## Finding the strain along [001] under uniaxial stress that gives VSnSeS3 (P2_1/m) the wanted volume per atom

At which strain along [001] under uniaxial stress does the volume per atom of VSnSeS3 (P2_1/m) reach 20.406 Å³, within 0.020 Å³? I answer this question with PBE+D3(BJ) calculations in the unnamed code. The settings at which I am able to carry out runs are -1.5, -0.75, 0, +0.75 and +1.5 %.

My first run is at -1.5 %. The result is 20.191 Å³.

My result is too low at this point. Since stretching a crystal usually gives it more volume, the next setting should be 0 %. It gives 20.394 Å³. I have reached the target of 20.406 Å³: 0 % gives 20.394 Å³, and the search needed two runs.